# Finding the strain along [001] under uniaxial stress that gives InCo2Sb (P2_1) a chosen density

We look for the strain along [001] under uniaxial stress that gives InCo2Sb (P2_1) a density of 9.650 g/cm³, to within 0.005 g/cm³. Each run is a PET-MAD-S 1.6 calculation in UPET. Only a limited set of settings is available. It consists of -1.5, -0.75, 0, +0.75 and +1.5 %.

At 0 %, the first run gives 9.610 g/cm³. We know that stretching a crystal usually lowers its density. The current value is too low. This points to −0.75 % as the next setting. The result is 9.632 g/cm³. Draw a straight line through the last two results. It hits the target at about −1.36 %. We run the nearest setting, −1.5 %, and get 9.652 g/cm³. It meets the tolerance. In total the search took three runs.